We search for the share of Zn replaced by Be that brings the density of ZnSe (zinc blende) to 5.257 g/cm³ within 0.050 g/cm³, using r2SCAN in VASP 6.6.1. Runs are available at 0, 25, 50, 75 and 100 % and at no other setting.

The first run, at 100 %, gives 4.236 g/cm³.

Because the first run sits at an extreme setting and falls short of the target, every remaining candidate lies on one side of it. The next run uses 50 % and yields 4.848 g/cm³.

The last two runs define a straight line that hits the target at about 17 %. We calculate at the nearest available setting, 25 %, which gives 5.083 g/cm³.

A straight line through the two latest points meets the target near 6 %. At 0 %, the closest available setting, we obtain 5.288 g/cm³.

With this the search reaches 5.257 g/cm³ within the tolerance and stops.